Goal: the thickness of a film with (11-20) faces that brings the electron affinity of MgO (P6_3/mmc) to 2.505 eV, within 0.010 eV. Each run is a calculation with PBE in VASP 6.6.1. The calculations can be set up at 3.5, 5.3, 7 and 8.8 Å, and at no other settings.

The run at 8.8 Å comes out at 2.283 eV. Only one direction is open now. The first run used the setting at the edge of the range and fell short, so the next run uses 5.3 Å. Its result is 2.387 eV.

Still short of the target in the same direction. The run at 3.5 Å gives 2.501 eV. The target of 2.505 eV is now met within the tolerance, so the search ends after three runs.